### Search of crystals of space group Pm for a specified value of transverse speed of sound

This section describes a search among 10 crystals of space group Pm for one whose transverse speed of sound equals 4.963 km/s, within 0.100 km/s. Each candidate is calculated individually with PBEsol in the unnamed code.

Values of the volume per atom from earlier calculations are available for each candidate and are shown in the table below.

```
candidate   volume per atom (Å³)
Zr2TiPdSi4                15.834
SbP3                      20.038
La2BrCl5                  26.530
YSc4InN6                  11.917
LaLu2YO6                  13.602
Sc3AlN4                   12.377
HfSi7C8                   10.968
HfSi4GeN8                 11.696
Zr2TiPtSi4                15.822
Zr2TiNiSi4                15.153
```

Earlier results for crystals of space group Pm show that those with a larger volume per atom mostly have a lower transverse speed of sound. This relation is used to guide the choice of candidates.

1. Starting with SbP3, the result obtained is 2.471 km/s.
2. This is too low, so a crystal with a smaller volume per atom is chosen next: HfSi7C8, with a volume per atom of 10.968 Å³. It gives 5.309 km/s.
3. From the last two results, a linear estimate indicates a volume per atom of approximately 12.074 Å³. The next candidate is therefore YSc4InN6 (11.917 Å³), with the result 4.995 km/s.

This crystal is therefore the one sought, and the search ends after three runs.